## Determination of the number of layers that sets the band gap of SnS2 (P6_3mc)

The task is to find the number of layers at which the band gap of SnS2 (P6_3mc) reaches 2.39 eV, within 0.02 eV. This is determined by calculations with HSE06@PBE in GPAW. Geometry relaxation had been carried out with PBE+D3(BJ) and was not repeated here. Permitted settings for the runs: 1, 2, 3 and 4 layers.

A first calculation at 3 layers yields 2.12 eV.

The value lies below the target. To fix the direction, a further run at 2 layers is made. It gives 2.23 eV.

Continuing in the same direction, a run at 1 layer gives 2.38 eV.

The result is within the tolerance, so no further runs are needed. Total: three runs.

The following table lists all runs in chronological order.

| layers | band gap (eV) |
|---|---|
| 3 | 2.12 |
| 2 | 2.23 |
| 1 | 2.38 |